Target: a work function of 5.59 eV within 0.04 eV, among 12 single layers. Each candidate is calculated in turn with PBEsol in GPAW. Earlier calculations give the mean nearest-neighbour distance of each candidate:

```json
[
  {"candidate": "WSnTe4", "mean nearest-neighbour distance (Å)": 2.7615},
  {"candidate": "Ta2SiSe2", "mean nearest-neighbour distance (Å)": 2.5482},
  {"candidate": "Ga2GeTe4", "mean nearest-neighbour distance (Å)": 2.7586},
  {"candidate": "Zr2VWS8", "mean nearest-neighbour distance (Å)": 2.4239},
  {"candidate": "Ti3Se2S4", "mean nearest-neighbour distance (Å)": 2.4203},
  {"candidate": "Ti2Sn2Se7S", "mean nearest-neighbour distance (Å)": 2.5318},
  {"candidate": "Zr2Se3S", "mean nearest-neighbour distance (Å)": 2.5979},
  {"candidate": "FeTe", "mean nearest-neighbour distance (Å)": 2.5304},
  {"candidate": "Nb4Se3S5", "mean nearest-neighbour distance (Å)": 2.4844},
  {"candidate": "Zr2Ti2Te3Se5", "mean nearest-neighbour distance (Å)": 2.6096},
  {"candidate": "Ta3NbSe8", "mean nearest-neighbour distance (Å)": 2.5829},
  {"candidate": "TiVS4", "mean nearest-neighbour distance (Å)": 2.3556}
]
```

Earlier results for single layers show that a larger mean nearest-neighbour distance mostly goes with a smaller work function. This guides the choice of candidates.

For FeTe, the first candidate, work function is 4.24 eV. Since the target is undershot, the next candidate is TiVS4, whose mean nearest-neighbour distance is smaller at 2.3556 Å, and it returns 5.61 eV. This crystal is the one looked for, and the search ends here.